The aim is to find the biaxial strain in the (001) plane at which the mean nearest-neighbour distance of TiSiO4 (F-43m) reaches 1.6654 Å, within 0.0004 Å. This is determined with PBE calculations in GPAW 26.7.0. Runs are available at -1.5, -0.75, 0, +0.75 and +1.5 % and at no intermediate or further settings.

Starting at 0 %, the calculated value is 1.6694 Å. Because stretching a crystal usually moves its atoms apart, a value that is too high indicates which side to search. The next setting was −0.75 %, and the result was 1.6674 Å.

A straight line through the last two runs reaches the target at about −1.50 %. The nearest available setting is −1.5 %, which gives 1.6655 Å. This is sufficiently close to the target of 1.6654 Å, so the search ends after three runs.